Search over 9 crystals of space group R3m that contain carbon. Target estimated Vickers hardness: 23 GPa within 1 GPa. Each candidate is a separate MACE-MPA-0 calculation in MACE 0.3.16. The following table gives the formation energy of each candidate. All values come from earlier calculations.

```
candidate,formation energy (eV/atom)
Si6SnC,0.233
Si7GeC8,-0.184
Si6GeSnC6,0.094
Si3Ge5C2,0.412
Si5Ge4C,0.231
GeSnC3,0.981
Si7GeSnC7,0.179
Si7Ge7SnC,0.142
Si9C5,0.074
```

Known trend for crystals of space group R3m that contain carbon: as formation energy rises, estimated Vickers hardness mostly falls. The choice of candidates follows this.

1. GeSnC3 is calculated first. It gives 8 GPa.
2. That is too low. Next comes a crystal with a lower formation energy: Si7GeSnC7, at 0.179 eV/atom. It gives 12 GPa.
3. Too low. So the next pick has a lower formation energy. Si7GeC8, with -0.184 eV/atom, gives 23 GPa.

This is the crystal that was looked for. The search ends here.